The aim is to identify, from 12 crystals of space group R3m, a crystal whose minimum direct gap equals 1.87 eV with a tolerance of 0.10 eV. Candidates are calculated one after another with PBE+D3(BJ) in VASP. The candidates are listed below together with their formation energy, as obtained in earlier calculations.

\begin{tabular}{lr}
\hline
candidate & formation energy (eV/atom) \\
\hline
LaNbN2Cl2 & -1.5433 \\
LiScH2F2 & -1.9039 \\
HgPbSe2 & -0.1508 \\
Sc2HgTe2S2 & -0.8846 \\
ScSb3Te6 & -0.3859 \\
InSe & -0.4774 \\
Mo2SeS3 & -0.9195 \\
LiLaH2F2 & -2.0816 \\
Al2AsP & -0.4899 \\
InSbSe3 & -0.3936 \\
LiYH2F2 & -1.9769 \\
LuAgH2F2 & -1.5757 \\
\hline
\end{tabular}

In the case of crystals of space group R3m, earlier work shows that a higher formation energy is largely associated with a smaller minimum direct gap, and the search is steered accordingly. The search starts with HgPbSe2, yielding 0.74 eV. As this falls short of the target, a crystal with a lower formation energy is chosen next: Sc2HgTe2S2, with −0.8846 eV/atom, which gives 0.79 eV. Since the result lies below the target, the next candidate should have a lower formation energy. The choice is LaNbN2Cl2 (−1.5433 eV/atom), giving 1.88 eV. The target is reproduced within the tolerance, and this crystal is accordingly selected.